In this example we wanted to know at which strain along a shortest lattice vector under uniaxial stress the mean nearest-neighbour distance of AlFeP2S6 (single layer) reached 2.1420 Å, within 0.0010 Å. We answered this with PET-OMat-S calculations in UPET 0.3.1. We restricted ourselves to -2.4, -1.2, 0, +1.2 and +2.4 %, because no calculations could be carried out at any other setting.

At 0 %, the first calculation gave 2.1560 Å. We were too high at this stage. Since stretching a crystal usually moves its atoms apart, we moved to -2.4 %, on the side that should correct this. That run gave 2.1415 Å. That was close enough, and the search ended here. Interpolating between the runs, we estimated that exactly 2.1420 Å would be reached at about -2.32 %.